The question here is which of 14 crystals that contain phosphorus has a minimum direct gap of 1.172 eV, within 0.200 eV. The minimum direct gap is calculated for one candidate at a time with revPBE in GPAW. The structures used here were relaxed beforehand with PBEsol, a separate method from the one used for the properties. Already known for every candidate, the mean atomic mass is given in the following table.

| candidate | mean atomic mass (u) |
|---|---|
| In6AsP5 (C222) | 77 |
| AlPO4 (I-4) | 20 |
| Al2GaP3 (P3m1) | 36 |
| Al3Ga2AsP4 (Cm) | 42 |
| Ga3As2P (P6_3mc) | 65 |
| B6P (R-3m) | 14 |
| B6Sb2AsP3 (Pm) | 40 |
| LuCuPI (P3m1) | 99 |
| In7As3P4 (Cm) | 82 |
| In2AsP (P3m1) | 84 |
| Al3As2P (P6_3mc) | 44 |
| Al2SbP (P3m1) | 52 |
| MgCd2AsP (P3m1) | 71 |
| SiP2O7 (P2_1/c) | 20 |

The choice is guided by earlier results for crystals that contain phosphorus, where the minimum direct gap is mostly smaller when the mean atomic mass is higher. Beginning with In2AsP, the workflow obtains a minimum direct gap of 0.273 eV. Since the result lies below the target, a crystal with a lower mean atomic mass is taken next: MgCd2AsP, at 71 u, which gives 0.312 eV. With the last result too low, Al2SbP is chosen next for its lower mean atomic mass of 52 u. Its calculation gives 0.354 eV. This is too low, so the next candidate should have a lower mean atomic mass. The choice is B6Sb2AsP3, whose mean atomic mass is 40 u, and it gives 0.716 eV. The result falls short of the target, so the search moves to Al2GaP3, whose mean atomic mass of 36 u is lower. It gives 2.240 eV. The search finishes without success after five runs. The computed values, read together with the selection rule, narrow the expected mean atomic mass to the range from 36 u to 40 u, and no candidate that has not yet been run lies within it. The closest of the completed calculations was for B6Sb2AsP3, which gave 0.716 eV.